Among 10 crystals of four elements, the one with an effective hole mass of 0.34 mₑ, within 0.04 mₑ, was sought by calculating one candidate after another with PBE in VASP.

The table below lists the band gap of each candidate, as known from earlier calculations.

| candidate | structure | band gap (eV) |
|---|---|---|
| Sc2GaInO6 | P-6m2 | 2.22 |
| Sc2Sn2Te4Se | Cm | 0.59 |
| Sr3Zr2SnO9 | P4/mmm | 2.70 |
| GaInCu2S4 | I-4 | 0.32 |
| TaSn2BiO6 | R-3 | 1.97 |
| LaLuSc2O6 | P4/mmm | 2.73 |
| Na2LaLuS4 | C2/m | 2.45 |
| BaNa3Sr2P3 | Amm2 | 1.21 |
| Mg2Ge2AsP3 | C2 | 1.31 |
| Mg2Zn2TeS3 | P3m1 | 0.37 |

Among crystals of four elements, a larger band gap has mostly gone along with a larger effective hole mass in earlier results, which served as a guide in this search.

Sc2GaInO6 is taken first, and its effective hole mass comes to 1.28 mₑ. The value is too high, which points to a crystal with a smaller band gap, and GaInCu2S4, whose band gap is 0.32 eV, yields 0.23 mₑ. A linear estimate based on the last two results suggests a band gap of about 0.52 eV. The nearest remaining candidate is Sc2Sn2Te4Se, at 0.59 eV, with a result of 0.24 mₑ. Being too low, the result leads to BaNa3Sr2P3, a candidate with a larger band gap of 1.21 eV. Its calculation gives 0.32 mₑ. The value is close enough to 0.34 mₑ to identify this crystal as the one sought, after four runs.